**Which share of Cu replaced by Ni gives the shear modulus we want for Cu (fcc)**

The question for this entry: at which share of Cu replaced by Ni does the shear modulus of Cu (fcc) reach 62.04 GPa, within 3.00 GPa? We answer it with PBEsol calculations in the unnamed code. The setup allows runs at 25, 50, 75 and 100 % and at nothing in between.

Our first setting is 75 %. It gives 91.56 GPa. Above target. To learn which way the value moves, we run at 50 % as well and obtain 71.61 GPa. Right direction, too small a step. So we continue to 25 % and get 60.96 GPa. That meets the target of 62.04 GPa within the tolerance, so no further runs are needed. For exactly 62.04 GPa, interpolation between the runs gives about 27.5 %.